## A crystal with the wanted formation energy among crystals that contain nitrogen

Using VASP 6.6.1 with vdW-DF-cx, candidates among 10 crystals that contain nitrogen are calculated one by one until one has a formation energy of -1.33 eV/atom, within 0.07 eV/atom.

Earlier calculations give the volume per atom of each candidate:

```
candidate         volume per atom (Å³)
SiGe5N8 (R-3m)                   9.947
Hf2TiN3 (P-3m1)                 10.785
TiTaN2 (Imm2)                   10.175
InAlN2 (P3m1)                   12.985
Zr2Ti2CN3 (R-3m)                10.887
TaMoN2 (Imm2)                   10.366
ZnSiN2 (P-6m2)                  11.535
GaInN2 (P3m1)                   13.485
AlWN2 (P3m1)                    11.080
InN (wurtzite)                  15.627
```

For crystals that contain nitrogen, earlier results link a larger volume per atom with a higher formation energy in most cases. Candidates are picked with this in mind.

1. First candidate: ZnSiN2, with a formation energy of 0.27 eV/atom.
2. The result is above target. Next comes TiTaN2, whose volume per atom is smaller at 10.175 Å³, and it gives -1.52 eV/atom.
3. On a linear estimate, the required volume per atom is about 10.319 Å³. The nearest remaining crystal, TaMoN2 with 10.366 Å³, gives -0.99 eV/atom.

After three runs, still no crystal found. Target: -1.33 eV/atom. Going by the results and the search rule, the volume per atom of the wanted crystal should lie between 10.175 Å³ and 10.366 Å³. None of the remaining candidates lies there. The nearest result was that of TiTaN2, -1.52 eV/atom.